Task: find the biaxial strain in the (001) plane at which the Fermi velocity of ScH2 (fluorite) reaches 5.694 ×10⁵ m/s, within 0.009 ×10⁵ m/s. Calculations with TPSS in Quantum ESPRESSO 7.5 answer this. The calculations used structures previously relaxed with r2SCAN. The answer must come from runs at 0, +1, +2 and +3 %, since these are the only settings that can be computed.

The first run, at +2 %, gives 5.632 ×10⁵ m/s.

This is too low, and one run does not show which direction raises it. A second run at 0 % gives 5.755 ×10⁵ m/s.

A straight line through the last two runs reaches the target near +1.0 %. The nearest available setting, +1 %, gives 5.696 ×10⁵ m/s.

The target is met within the tolerance, which ends the search.

The table gives every run from the preceding steps, ordered as they were performed.

```
strain (%)  mean Fermi velocity (×10⁵ m/s)
2                                    5.632
0                                    5.755
1                                    5.696
```